The task was to find the biaxial strain in the (0001) plane at which the strain normal to the plane of Al2AsP (R3m) reached 0.54 %, within 0.06 %. This was determined with PBEsol calculations in VASP. Runs were restricted to -1, -0.5, +0.5 and +1 %.

The search started at +1 %, which gave -0.56 %. The last result was too low. The next setting, +0.5 %, was chosen on the side indicated by the fact that a crystal that is stretched in a plane usually gets thinner across it. It gave -0.29 %. A straight line through the last two runs reached the target at about -1.04 %. The nearest available setting was -1 %, which gave 0.54 %. The result met the target of 0.54 % within the tolerance, so no further runs were made.